The aim is to find, among 14 crystals of 5 elements, a crystal with a density of states near the Fermi level of 0.20 states/eV per atom, accepted within 0.02 states/eV per atom. Each candidate is calculated separately with PBEsol, using VASP. The crystal structures used here were relaxed beforehand with PBE.

The candidates are listed below together with their mean atomic mass, which does not need to be calculated.

| candidate | mean atomic mass (u) |
|---|---|
| BaSrSnPbO6 (Pmm2) | 64.7 |
| Ni2Pd2Te2SeS (P3m1) | 87.1 |
| SrCaTiNbO6 (F-43m) | 36.4 |
| BaSrRuSnO6 (I-4) | 54.1 |
| SrTiNbSnO6 (F-43m) | 44.3 |
| Pd2Pt2Te2SeS (P3m1) | 121.2 |
| Y2Re4SiGeC2 (Amm2) | 104.7 |
| AlGa3AsPN2 (Cm) | 46.3 |
| BaYFeCuO5 (P4mm) | 47.3 |
| Co2Pd2Te2SeS (P3m1) | 87.1 |
| Ga3SbAsPN2 (Cm) | 58.1 |
| BaSrHfRuO6 (F-43m) | 60.1 |
| BaSrRuPbO6 (I-4) | 62.9 |
| BaSrTiRuO6 (F-43m) | 47.0 |

Previous results for crystals of 5 elements point to a common trend, in which candidates with a higher mean atomic mass mostly have a higher density of states near the Fermi level. This trend is used to pick the next candidate.

For the first candidate, Pd2Pt2Te2SeS, the calculation gives 0.51 states/eV per atom. The result is above the target. The search therefore moves to a crystal with a lower mean atomic mass, Ni2Pd2Te2SeS (87.1 u), which gives 0.59 states/eV per atom. Contrary to the rule of thumb, Ni2Pd2Te2SeS lies further from the target than the previous candidate. This shows that the mean atomic mass is not the only factor, and the search goes on. Because the value is too high, the search turns to SrTiNbSnO6, which has a lower mean atomic mass (44.3 u). The calculation gives 0.27 states/eV per atom. Since the value is too high, a candidate with a lower mean atomic mass is chosen next. This is SrCaTiNbO6, whose mean atomic mass is 36.4 u, and its result is 0.20 states/eV per atom. That meets the target of 0.20 states/eV per atom within the tolerance, and the search stops after four runs.